The task is to find, among 13 crystals of space group Cmcm, a crystal whose minimum direct gap is 2.9 eV to within 0.2 eV. Candidates are computed one by one with HSE06 in VASP. Structural relaxation was carried out earlier with PBEsol and not repeated for these calculations. For each candidate the mean atomic mass is known in advance, as shown in the following table.

```
candidate  mean atomic mass (u)
Rb2PbO3                    71.0
SiO2                       20.0
InCl                       75.1
CsCuO                      70.8
NaBF4                      18.3
Si                         28.1
LiH2ClO                    12.1
Li4ZrO4                    20.3
SrZrO3                     45.4
TaVO5                      44.6
CsLiO                      51.9
CdSO4                      34.7
InPbI3                    140.5
```

Among crystals of space group Cmcm, a higher mean atomic mass has mostly gone together with a smaller minimum direct gap in earlier results, and we use this to choose.

The first candidate is SrZrO3, with a minimum direct gap of 5.2 eV. To bring the value down, we pick InCl, whose mean atomic mass of 75.1 u is higher. This yields 1.6 eV. A linear estimate based on the last two results suggests a mean atomic mass of about 64.4 u. We therefore calculate CsCuO, whose mean atomic mass of 70.8 u is the nearest remaining, and find 2.4 eV. That is too low, so next we take a crystal with a lower mean atomic mass: CsLiO, whose mean atomic mass is 51.9 u. It gives 2.8 eV. That matches 2.9 eV within the tolerance, so this crystal is the one sought, found after four runs.